## Finding the share of Ga replaced by In that gives AlGa3O6 (Cm) a chosen lattice parameter b

I want to find the share of Ga replaced by In at which AlGa3O6 (Cm) has a lattice parameter b of 3.200 Å, within 0.010 Å. For this I use PBEsol in the unnamed plane-wave code. The runs I have available cover 0, 33.3, 66.7 and 100 % and nothing in between.

My first calculation is at 0 %. It gives 3.005 Å.
Since the first run sat at the edge of the range and fell short, I can only move in one direction. I take 66.7 % and obtain 3.101 Å.
Right direction, too small a step. Moving on to 100 %, I find 3.196 Å.
The result lies within the tolerance of the target, so I am done after three runs.